For Sr2RhO4 (I4/mmm), which pressure brings the mean nearest-neighbour distance to 2.035 Å? We accept a result within 0.003 Å. Calculations are done with PBEsol, using VASP 6.6.1. The available settings are 0, 5, 10 and 15 GPa. No other values can be run.

At 0 GPa, the first run gives 2.101 Å. The value so far is too high. Since pressure usually brings the atoms closer together, the next setting is 10 GPa. It gives 2.056 Å.

The last two runs define a straight line. It meets the target at roughly 14.7 GPa. At 15 GPa, the nearest setting, we get 2.037 Å. This meets the target of 2.035 Å. The search took three runs.